## Pressure required for a specified Fermi velocity in ZrN (rock salt)

Target: a Fermi velocity of 10.328 ×10⁵ m/s for ZrN (rock salt), tolerance 0.010 ×10⁵ m/s. Variable: pressure. Calculations: TPSS in VASP 6.6.1. The accessible settings are limited to 0, 2, 4, 6 and 8 GPa.

Run 1 at 0 GPa: 10.131 ×10⁵ m/s. The first run used an end setting of the range and the result was too low. Only settings on one side remain. The next run uses 4 GPa, which gives 10.265 ×10⁵ m/s.

From a straight line through the two latest results, the target falls at roughly 5.9 GPa. The closest available setting is 6 GPa. It yields 10.328 ×10⁵ m/s. This meets the target. Final setting: 6 GPa. Final value: 10.328 ×10⁵ m/s. Runs used: three runs.

Runs described above, in the order in which they were made:

```
pressure (GPa),mean Fermi velocity (×10⁵ m/s)
0,10.131
4,10.265
6,10.328
```